The question was which of 12 crystals with the zinc-blende structure had a band gap of 0.735 eV, within 0.050 eV. The band gap was calculated for one candidate at a time with PW91 in FLEUR. Structural relaxation had been done beforehand with PBEsol. Each candidate's mean atomic mass had been known before the search and is given here.

| candidate | mean atomic mass (u) |
|---|---|
| ZnO | 40.7 |
| InN | 64.4 |
| InSb | 118.3 |
| InAs | 94.9 |
| TaGe | 126.8 |
| InP | 72.9 |
| SiC | 20.0 |
| CdSe | 95.7 |
| BSb | 66.3 |
| TiC | 29.9 |
| HgTe | 164.1 |
| BP | 20.9 |

Among crystals with the zinc-blende structure, a higher mean atomic mass had mostly gone with a smaller band gap in earlier results. The choice was guided by this.

The first candidate was InP, whose band gap came out as 0.612 eV.

Since the value fell short of the target, the next candidate was InN, with a lower mean atomic mass of 64.4 u. Its result was 0.000 eV.

Against expectation, InN moved the result away from the target, showing that the mean atomic mass did not settle the matter. Since the value fell short of the target, the next candidate was SiC, with a lower mean atomic mass of 20.0 u. Its result was 1.402 eV.

Taking a linear estimate through the two latest results, the target corresponded to a mean atomic mass of about 41.1 u. ZnO came nearest with 40.7 u and gave 0.724 eV.

The crystal therefore met the requirement, and the search stopped here.